There are 12 candidates, all of them crystals of space group P-3m1 that contain tin. We want one with a minimum optical phonon frequency of 99 cm⁻¹, accurate to 1 cm⁻¹. The calculations use PBE+D3(BJ), run in the unnamed code.

Earlier calculations provide one number per candidate, the bulk modulus. The table shows them.

| candidate | bulk modulus (GPa) |
|---|---|
| VSnSe4 | 41.8 |
| PtSn2 | 69.1 |
| TiSnS4 | 39.9 |
| PtSnS4 | 45.0 |
| Nb2SnS6 | 45.6 |
| ZrSnS4 | 37.5 |
| HfSnS4 | 37.3 |
| NbSnS4 | 43.3 |
| Ti2SnS6 | 41.0 |
| Sn3Se2S4 | 34.8 |
| SnSeS | 34.7 |
| TaSnSe4 | 40.5 |

We can use a trend found in earlier results for crystals of space group P-3m1 that contain tin. In these crystals, the minimum optical phonon frequency is mostly higher where the bulk modulus is higher. That guides our choice.

Step 1: calculate Sn3Se2S4. The result is 23 cm⁻¹. Too low. Next comes PtSn2, with a higher bulk modulus of 69.1 GPa. It yields 99 cm⁻¹. The value matches the target within the tolerance. This crystal is the one sought, found after two runs.